Which of 9 crystals that contain magnesium has an elastic constant C13 of 68.26 GPa, within 2.00 GPa? Each candidate is calculated in turn. The calculations use PET-OMat-S in UPET. For each candidate, the mean nearest-neighbour distance is known from previous calculations. The table collects these values.

```
candidate   structure  mean nearest-neighbour distance (Å)
MgRuO3            R-3                                 2.02
MgNi4Ge         P-6m2                                 2.40
MgHg3SeS3         R3m                                 2.56
Mg4Se3S          P3m1                                 2.54
Mg2ZnTe2S        P3m1                                 2.61
Mg5CdTe5Se       P31m                                 2.74
Mg5Se4S           R3m                                 2.55
Mg6Zn2AlN      P4/mmm                                 2.45
MgZn3CdSe5        R3m                                 2.51
```

Earlier results cover crystals that contain magnesium. In them, a lower elastic constant C13 usually accompanies a larger mean nearest-neighbour distance. That trend guides which candidate comes next. The opening candidate is Mg5Se4S, with a result of 31.01 GPa. The value falls short. A smaller mean nearest-neighbour distance should help. MgNi4Ge has 2.40 Å and gives 69.27 GPa. It matches the target of 68.26 GPa. The search stops after two runs.